The question is this. At which pressure does the lattice parameter b of HfTaNb2N4 (P2/m) reach 3.122 Å, within 0.001 Å? We answer it with calculations using SCAN in VASP 6.6.1. The choice is restricted. Runs are possible at 0, 2.5, 5 and 10 GPa, and not at values in between.

A first calculation at 0 GPa gives 3.134 Å. Here the result is too high. Since pressure usually shortens the lattice parameters, we can tell where to look rather than guess. The next run uses 2.5 GPa, and it yields 3.126 Å. We moved in the right direction, but not far enough. So we continue to 5 GPa, which gives 3.119 Å. We have now tried 2.5 GPa and 5 GPa, which sit next to each other among the settings. Their results lie on either side of 3.122 Å, but neither is close enough. The best we can report is 5 GPa, with 3.119 Å. A straight line between the two points meets the target at roughly 3.9 GPa.